Which of 12 films that contain indium has an ionisation energy of 4.699 eV, within 0.100 eV? We calculate the ionisation energy for one candidate at a time. Each run uses LDA in SIESTA 5.4.2. Structure relaxation was done separately, with PBEsol. Previous calculations provide the band gap for all candidates. They are listed in the following table.

| candidate | crystal structure | film | band gap (eV) |
|---|---|---|---|
| Ga3In2P5(11-20) | R3m | 4.0 Å | 1.77 |
| InF3(11-20) | R-3c | 10.8 Å | 2.61 |
| In2AsP(11-20) | R3m | 6.3 Å | 0.46 |
| Ga4InAs5(100) | I-4 | 4.6 Å | 0.51 |
| In2Si2O7(110) | C2/m | 15.6 Å | 2.14 |
| Al3In2AsP4(11-20) | R3m | 4.0 Å | 1.98 |
| GaInP2(11-20) | P3m1 | 6.0 Å | 1.01 |
| AlGaInSb3(010) | Imm2 | 8.9 Å | 0.63 |
| AlIn2Sb3(11-20) | P3m1 | 4.5 Å | 1.23 |
| In5As3P2(11-20) | R3m | 6.4 Å | 0.45 |
| GaIn2AsP2(11-20) | P3m1 | 6.2 Å | 0.46 |
| YSc2InN4(100) | I-4m2 | 11.5 Å | 0.96 |

Among films that contain indium, a larger band gap mostly goes with a higher ionisation energy. This is known from earlier results. It guides the choice of candidates.

We begin with GaInP2(11-20), which gives 5.575 eV. The result is above the target. The next candidate should have a smaller band gap. We take AlGaInSb3(010), whose band gap is 0.63 eV. It gives 4.702 eV. This is the crystal we were looking for. The search stops here.